The aim is to find the strain along [100] under uniaxial stress at which the density of PbCl2 (Pnma) reaches 6.044 g/cm³, within 0.004 g/cm³, using PBEsol calculations in the unnamed code. Runs are possible only at the following settings: -1.6, -0.8, 0, +0.8 and +1.6 %.

Starting at 0 %, the calculation gives 6.013 g/cm³. At present the value is too low. Physics tells us that stretching a crystal usually lowers its density, so -0.8 % comes next. Its result is 6.033 g/cm³. The linear estimate through the last two points is about -1.24 %. At -1.6 %, the nearest setting available, the result is 6.052 g/cm³. The search ends without a setting that meets the tolerance. Results for the neighbouring settings -1.6 % and -0.8 % bracket 6.044 g/cm³, yet both miss it. Closest is -1.6 %, with 6.052 g/cm³, and linear interpolation places the target near -1.26 %.